Choice of the biaxial strain in the (001) plane for a given minimum direct gap of Si5GeN8 (Pm)

The aim is to find the biaxial strain in the (001) plane at which Si5GeN8 (Pm) has a minimum direct gap of 4.12 eV, to within 0.01 eV. Calculations use PBE in ABINIT 10.8.3. Calculations can be done at -1.5, -0.75, 0, +0.75 and +1.5 % only.

We start at 0 %. The result is 4.05 eV.

The result falls short of the target. With one point the direction is unknown, so we try -0.75 %, which gives 4.09 eV.

Drawing a straight line through the last two results gives about -1.31 %. At -1.5 %, the nearest setting, the result is 4.12 eV.

At -1.5 %, the result of 4.12 eV lies within tolerance of the target. The search ends here.